Target: a mean nearest-neighbour distance of 2.399 Å for VSnS4 (single layer), within 0.001 Å. The strain along the line at right angles to a shortest lattice vector under uniaxial stress is varied in PBEsol runs with VASP. Runs are possible only at -2, -1, 0, +1 and +2 %.

The search starts at 0 %, which gives 2.395 Å. The value so far is too low. Since stretching a crystal usually moves its atoms apart, the next run uses +2 %, which gives 2.401 Å. A straight line through the last two runs reaches the target at about +1.3 %. The nearest available setting, +1 %, gives 2.398 Å. With this result inside the tolerance, the search is complete.